The aim was to find the pressure at which the mean nearest-neighbour distance of Si5SnC6 (P3m1) reached 1.9116 Å, within 0.0009 Å. This was determined by calculations with PBE in SIESTA 5.4.2. The runs were restricted to the following settings: 0, 1.5, 3, 4.5 and 6 GPa.

At 0 GPa, the starting point, the result was 1.9160 Å.

The result up to this point was too high. Because pressure usually brings the atoms closer together, the setting was changed to 1.5 GPa. This gave 1.9114 Å.

The result lay within the tolerance around the target of 1.9116 Å, so no further run was made.